For Ta3VC4 (P2_1/m), the biaxial strain in the (001) plane giving a volume per atom of 10.757 Å³ within 0.030 Å³ is located with PBEsol calculations in VASP 6.6.1. Only -2, -1, 0, +1 and +2 % are supported as settings for new runs.

The calculation at −1 % yields 10.343 Å³. It is known that stretching a crystal usually gives it more volume. With the current value too low, 0 % was therefore chosen next, and 10.479 Å³ was obtained. A straight line through the last two runs reaches the target at about +2.0 %. The nearest available setting is +2 %, which gives 10.754 Å³. With this, 10.757 Å³ is matched within the tolerance after three runs, and the search is closed.